Which of 16 crystals that contain gallium has a formation energy of −0.799 eV/atom, within 0.100 eV/atom? We compute the formation energy one candidate at a time with r2SCAN in the unnamed plane-wave code.

The volume per atom of each candidate is known from earlier calculations and listed below.

\begin{tabular}{lr}
\hline
candidate & volume per atom (Å³) \\
\hline
Ga5As2P2N (R3m) & 19.396 \\
Ga2SnPbAs2P2 (Cm) & 21.941 \\
Mg2GaAgS4 (I-42m) & 22.109 \\
Ga4PN3 (P3m1) & 13.321 \\
Al4GaAs5 (Cm) & 22.861 \\
Ga3AlN4 (Amm2) & 11.623 \\
Sc2GaB3Sb6 (P3m1) & 23.048 \\
Ga3AsN2 (Cmc2\_1) & 14.371 \\
AlGa3In2N6 (P31m) & 12.494 \\
GaCu2BS4 (I-42m) & 16.213 \\
ScAlGaBiO6 (R3) & 10.859 \\
AlGa2In3As3P3 (P31c) & 24.241 \\
Al3Ga2InN6 (Cm) & 11.519 \\
LaGa2Ag3O6 (C2/m) & 13.958 \\
ScGaO3 (R3c) & 10.602 \\
Nb2GaC (R-3m) & 14.602 \\
\hline
\end{tabular}

Earlier results show that, for crystals that contain gallium, the formation energy is mostly higher when the volume per atom is larger. This guides which candidate comes next. The first candidate is Ga2SnPbAs2P2, with a formation energy of −0.054 eV/atom. Above the target, hence GaCu2BS4 next, whose volume per atom of 16.213 Å³ is smaller. Result: −0.558 eV/atom. By a straight line through the last two results, the target lies at a volume per atom of about 13.474 Å³. The closest remaining crystal, Ga4PN3 (13.321 Å³), gives −0.404 eV/atom. The result for Ga4PN3 moved away from the target, against the rule of thumb, so the volume per atom is not all that counts. The search continues. Since the value is too high, we pick ScAlGaBiO6 with its smaller volume per atom (10.859 Å³) and obtain −2.540 eV/atom. A linear estimate from the last two results points to a volume per atom near 12.866 Å³, so we take AlGa3In2N6 (12.494 Å³), the nearest remaining, and get −0.592 eV/atom. A straight line through the last two results puts the target at a volume per atom of about 12.320 Å³. Closest among those left is Ga3AlN4 (11.623 Å³), which gives −0.844 eV/atom. Ga3AlN4 reaches −0.844 eV/atom, which meets the target.